## Electron affinity of LiAlO2 (R-3m) as a function of thickness of a film with (11-20) faces

Which thickness of a film with (11-20) faces gives LiAlO2 (R-3m) an electron affinity of 2.481 eV, within 0.009 eV? This is found by calculation, with PBEsol in ABINIT. No setting other than 5.6, 7, 8.4 and 9.8 Å can be run.

The search begins at 9.8 Å, which gives 2.294 eV. 8.4 Å comes next and gives 2.337 eV. The opening run, made at the end of the range, came out too low, which left only one direction to search. The step was in the right direction but fell short. A run at 5.6 Å gives 2.484 eV. This is close enough, and the search ends.